BaO (rock salt): setting the Poisson's ratio by means of the share of Ba replaced by Cd

The question is at which share of Ba replaced by Cd the Poisson's ratio of BaO (rock salt) reaches 0.3331, within 0.0040. Calculations with PBE in VASP provide the answer. Calculations are available only at 0, 25, 50, 75 and 100 %, so the search is confined to these settings.

The value obtained at 100 %, the starting point, is 0.3414.

With the first run placed at one end of the range of settings and its result too high, the remaining candidates all lay on one side, and the following run, at 75 %, gave 0.3314.

That result falls within the tolerance, which brought the search to an end.